The task is to find the biaxial strain in the (001) plane that brings the maximum zone-centre phonon frequency without LO shift of PtSb2 (Pa-3) to 201.1 cm⁻¹ within 0.7 cm⁻¹. I use PBEsol in the unnamed plane-wave code for each run. For the calculations, I am limited to -2.25, -1.5, -0.75 and 0 %.

At 0 % I obtain 193.5 cm⁻¹.

Starting from the extreme setting gave a value that is too low, so I move inward to −1.5 %. The result is 201.2 cm⁻¹.

This satisfies the tolerance, so no further run is needed.

If I interpolate between the runs, the value 201.1 cm⁻¹ falls at about −1.481 %.